For La2AlFeO6 (Fm-3m), the aim is to find the pressure at which the volume per atom comes to 11.340 Å³, within 0.020 Å³, using SevenNet-0 calculations in SevenNet. Only the settings 0, 2.5, 5 and 7.5 GPa were available for the runs.

A first run is made at 0 GPa and gives 11.685 Å³. It is known that pressure lowers the volume per atom. With the present value too high, the next run therefore uses 5 GPa, which yields 11.351 Å³. Since this result is close enough to the target of 11.340 Å³, the search ends.